The question here is at which biaxial strain in the (111) plane the volume per atom of BN (zinc blende) reaches 5.74 Å³, within 0.02 Å³, and we answer it with LDA calculations in GPAW. Now, runs can be done at -2, -1, 0, +1 and +2 %, but not at any other setting.

Beginning at -1 %, the result is 5.62 Å³.
The value so far is too low, and since stretching a crystal usually gives it more volume, the next setting to try is 0 %, which gives 5.73 Å³.
So we have hit the target of 5.74 Å³ within the tolerance, and it took two runs in total.